### Finding the biaxial strain in the (001) plane that gives KLaZrTiO6 (I-4) a chosen band gap

What biaxial strain in the (001) plane brings the band gap of KLaZrTiO6 (I-4) to 2.32 eV? We accept anything within 0.02 eV and find it with PBEsol calculations in CP2K. The settings we can run are -1.5, 0, +1.5 and +3 %, and those are the only ones available to us.

Starting at +1.5 %, we get 2.43 eV.

That is too high, and from one run we can't tell which way to go. So we try +3 % as well, which gives 2.31 eV. This result is close enough to the target of 2.32 eV, which ends the search.